Which pressure gives Al2SbP (R3m) a band gap of 0.598 eV, to within 0.020 eV? Runs with r2SCAN in the unnamed plane-wave code settle the question. You can run the calculation only at 0, 2, 4, 6 and 8 GPa.

The first run, at 0 GPa, gives 0.861 eV. The first value is too high, and the setting behind it already lies at the edge of the range. The remaining candidates all lie on one side, and 2 GPa comes next. It yields 0.768 eV. A linear estimate from the last two runs points to about 5.7 GPa. You take the closest setting, 6 GPa, and get 0.588 eV. With this result the search is complete.